Search over pressure for In2B3N5 (Fmm2): the band gap should come to 1.484 eV within 0.010 eV. Calculations: vdW-DF-cx, SIESTA 5.4.2. Only the settings 0, 0.5, 1 and 1.5 GPa are open for runs.

Starting at 0 GPa, the result is 1.603 eV. With the first run at one end of the range and its value too high, there is only one direction left to search. 0.5 GPa comes next and yields 1.516 eV. Not far enough yet. 1.5 GPa, further on, yields 1.373 eV. Runs at 0.5 GPa and 1.5 GPa enclose the target. The run at 1 GPa in between gives 1.446 eV. No available setting is within the tolerance. Between the neighbouring settings 0.5 GPa and 1 GPa the result passes 1.484 eV, but neither value is near enough. 0.5 GPa is closer and gives 1.516 eV. Drawing a straight line between the two results gives about 0.73 GPa as the crossing point.

The full set of runs follows, in order of execution.

```
pressure (GPa)	band gap (eV)
0	1.603
0.5	1.516
1.5	1.373
1	1.446
```